Finding the biaxial strain in the (0001) plane that gives Al5InSbN5 (P3m1) a chosen volume per atom

The aim here is to find the biaxial strain in the (0001) plane at which the volume per atom of Al5InSbN5 (P3m1) comes to 13.148 Å³, within 0.030 Å³. Each step is a PBEsol calculation run in the unnamed code. Since calculations could be done at -2, -1, 0, +1 and +2 % only, the question must be answered among these values.

At +1 %, the starting point, the result is 13.607 Å³.

At present the result is too high. We know that stretching a crystal usually gives it more volume, and this points towards -1 %. That setting gives 13.319 Å³.

A linear estimate based on the last two results gives about -2.2 %. The closest setting available is -2 %, and there the result is 13.152 Å³.

This is within the tolerance, so the search ends here.